## Screening crystals of space group P6_3/mmc by density

Among 11 crystals of space group P6_3/mmc, one with a density of 4.58 g/cm³, within 0.30 g/cm³, was sought. Candidates were calculated one after another with vdW-DF-cx in SIESTA. The candidates and their known mean atomic masses are listed below.

```
candidate,mean atomic mass (u)
NaNbSe2,68.5
MgF2,20.8
PtSe2,117.7
Sc2Ge,54.2
K3Sb,59.8
K3P,37.1
WSe2,113.9
Si,28.1
ScAgO2,46.2
NbSe2,83.6
InS,73.4
```

Among crystals of space group P6_3/mmc, a higher mean atomic mass had mostly gone with a higher density in earlier results. The search used this as a guide, within crystals of space group P6_3/mmc only.

First, K3Sb was calculated. Its density came out as 2.35 g/cm³. Below target, so the search moved to a higher mean atomic mass: NbSe2 (83.6 u) gave 6.25 g/cm³. A linear estimate from the last two results placed the target near a mean atomic mass of 73.4 u. The closest candidate left was InS, at 73.4 u, which gave 4.63 g/cm³. This was the crystal sought, and the search for 4.58 g/cm³ ended after three runs.